Suppose we need a crystal with a longitudinal speed of sound of 11.50 km/s, within 0.30 km/s, and we have 12 crystals of space group P-43m to choose from. The longitudinal speed of sound is calculated with GFN1-xTB in tblite, one candidate at a time.

We can draw on earlier calculations here, since they give the mean nearest-neighbour distance of every candidate. The table that follows summarizes them.

| candidate | mean nearest-neighbour distance (Å) |
|---|---|
| Ga4As3P | 2.469 |
| Ga3InAs4 | 2.491 |
| Si3C5 | 1.745 |
| SiC7 | 1.636 |
| Al3InP4 | 2.427 |
| Si7Sn | 2.440 |
| Al4As3P | 2.389 |
| B4P3N | 1.801 |
| B4SbP3 | 2.022 |
| Si5Ge3 | 2.437 |
| In4AsN3 | 2.299 |
| B4As3P | 2.016 |

For crystals of space group P-43m, earlier results suggest that a larger mean nearest-neighbour distance usually goes together with a lower longitudinal speed of sound. This gives us a useful hint about which candidate to try next. The first candidate is Al3InP4, and the calculation gives a longitudinal speed of sound of 6.15 km/s. To bring the value up toward the target, we pick a crystal with a smaller mean nearest-neighbour distance, namely B4As3P with 2.016 Å. It yields 8.25 km/s. That falls short of the target, so we move to a smaller mean nearest-neighbour distance and calculate Si3C5 (1.745 Å). The result is 12.46 km/s. Estimate by straight line: mean nearest-neighbour distance ≈ 1.807 Å. Next B4P3N (1.801 Å): 11.64 km/s. That is close enough to 11.50 km/s, which makes this crystal the one we wanted. We needed four runs to find it.